Among 9 crystals of space group Pm that contain nitrogen, I looked for one with a formation energy of −0.1508 eV/atom to within 0.0300 eV/atom, running LAK in VASP on one candidate after the other. Here is the mean atomic mass for all candidates, which was known beforehand.

| candidate | mean atomic mass (u) |
|---|---|
| Ti4Nb2C3N3 | 37.94 |
| Sc2ZnSnN4 | 41.25 |
| ZnGa2SnN4 | 47.45 |
| ScGa2BN4 | 31.41 |
| Ti4NbRuC3N3 | 38.62 |
| ScZnAlSnN4 | 39.01 |
| AlGa2BN4 | 29.16 |
| ZnIn2SnN4 | 58.72 |
| Ga2InBN4 | 40.14 |

Among crystals of space group Pm that contain nitrogen, a higher mean atomic mass has mostly gone with a higher formation energy in earlier results, so the next candidate is chosen accordingly.

1. I started with Sc2ZnSnN4 and got a formation energy of −0.9630 eV/atom.
2. The last result lies below the target. Going to a higher mean atomic mass, the choice is ZnIn2SnN4 with 58.72 u, giving −0.1386 eV/atom.

That result is within the tolerance of the target, so this is the crystal the search was after.